### Selection of a crystal by density from crystals that contain gold

The task was to identify which of 13 crystals that contain gold has a density of 11.637 g/cm³ within 0.400 g/cm³. The density was computed successively for individual candidates with PBEsol in VASP. The known values of the mean atomic mass for the candidates are given in the following table.

| candidate | structure | mean atomic mass (u) |
|---|---|---|
| Zn2AuGe | F-43m | 100.09 |
| MnAlAu2 | Heusler | 118.97 |
| Rb2CuAuO2 | C2/m | 77.24 |
| In2Au | C2/m | 142.20 |
| InNiAu2 | Pmmm | 141.86 |
| Zn4CdNiAu2 | R-3m | 103.32 |
| MnAu5 | Cmmm | 173.30 |
| InCu2AgAu2 | I4mm | 123.95 |
| CaAuAs | P6_3/mmc | 103.99 |
| Au3Pd3Sn2 | P-6m2 | 143.45 |
| Ag2AuSn | Heusler | 132.85 |
| MgAl2AgAu2 | P-3m1 | 96.68 |
| AgAu2PdPt2 | Amm2 | 166.40 |

Earlier results for crystals that contain gold show that those with a higher mean atomic mass mostly have a higher density. This trend was used to guide the choice among the candidates.

The first candidate, MnAu5, gives a density of 17.369 g/cm³.

As the result exceeds the target, we turned to a crystal with a lower mean atomic mass, namely Ag2AuSn (132.85 u), which yields 11.967 g/cm³.

The result lies within the tolerance, and this crystal is therefore the one sought.